The exercise asked which of 15 films with (100) faces that contain silicon had a work function of 3.89 eV, within 0.07 eV. The work function was calculated with r2SCAN in the unnamed code, one candidate at a time. Before the search, we gathered the mean nearest-neighbour distance of each candidate from earlier calculations:

```
candidate	crystal structure	film	mean nearest-neighbour distance (Å)
W2MoSi6(100)	C2/m	3.9 Å	2.426
Sc2AlSi2(100)	P4/mbm	19.6 Å	2.549
Ti2NiPtSi2(100)	Pmn2_1	7.4 Å	2.390
CoIrSiGe(100)	P2_1	4.7 Å	2.363
ThPt2Si2(100)	P4/nmm	4.3 Å	2.530
Ni2SiGe(100)	P2_1	18.2 Å	2.339
TaW2Si6(100)	C2/m	7.9 Å	2.544
NiPdSi2(100)	Pmn2_1	8.5 Å	2.293
Ru2Si(100)	Pnma	7.9 Å	2.438
ZrTiSi3Ge(100)	C2	10.9 Å	2.534
ThCoSi3(100)	I4mm	8.3 Å	2.398
HfTiSi3Ge(100)	C2	4.3 Å	2.491
ZrTi2NbSi4(100)	–	10 Å, Nb at the surface	2.545
TiSi(100)	Pnma	16.3 Å	2.461
LaCoSi(100)	P4/nmm	8.0 Å	2.446
```

For films with (100) faces that contain silicon, earlier results indicated that a larger mean nearest-neighbour distance mostly went with a smaller work function. We used this to choose among the candidates. The first candidate was CoIrSiGe(100), whose work function came out as 4.70 eV. The last value exceeded the target, so TiSi(100), with its larger mean nearest-neighbour distance of 2.461 Å, was calculated next, giving 2.87 eV. Treating the last two results as lying on a straight line suggested a mean nearest-neighbour distance of about 2.406 Å, so ThCoSi3(100), with 2.398 Å, was calculated next, yielding 3.85 eV. This crystal fell within the tolerance, so the search was complete after three runs.